Our goal is an effective hole mass of 0.32 mₑ, within 0.02 mₑ, among 12 crystals of space group Cm. We compute the effective hole mass of one candidate after another with r2SCAN+rVV10 in VASP 6.6.1. The structures come from an earlier relaxation with PBE.

Previous calculations supply the band gap for all candidates, which the table shows.

\begin{tabular}{lr}
\hline
candidate & band gap (eV) \\
\hline
ScAlInN3 & 2.13 \\
Al3GaB2As5P & 0.45 \\
Ge5SnTe4Se2 & 0.54 \\
ScInSe3 & 0.91 \\
Al3GaB2As6 & 0.58 \\
Al6Sb3As2P & 0.77 \\
Al6Sb3AsP2 & 0.76 \\
Al2GaInO6 & 2.51 \\
AlGaInN3 & 1.53 \\
Al3GaB2As4P2 & 0.54 \\
Al3GaB2AsP5 & 0.97 \\
Cd2TeS & 0.81 \\
\hline
\end{tabular}

Earlier results for crystals of space group Cm show that those with a larger band gap mostly have a larger effective hole mass. We use this to guide the choice. The first candidate is ScAlInN3. It gives 0.67 mₑ. We need a lower value, so we choose AlGaInN3, with a smaller band gap of 1.53 eV. Its result is 0.54 mₑ. That is too high, so we turn to a crystal with a smaller band gap: Al3GaB2AsP5, with 0.97 eV. It gives 0.33 mₑ. That value matches the target, 0.32 mₑ, and the search ends after three runs.